This part searches for a value of the biaxial strain in the (001) plane that brings the Fermi velocity of VW (Cmmm) to 5.029 ×10⁵ m/s. Results within 0.006 ×10⁵ m/s count as a match. The method is PBEsol, and the program is ABINIT 10.8.3. We were limited to runs at -2, -1, 0, +1 and +2 %.

The first run, at 0 %, gives 5.054 ×10⁵ m/s. So far the value is too high. A single run cannot show the direction. The next run is at +2 %. It gives 5.015 ×10⁵ m/s. A linear estimate from the last two runs puts the target near +1.3 %. The closest setting I can use is +1 %. The result there is 5.030 ×10⁵ m/s. This is within the tolerance. The search is complete.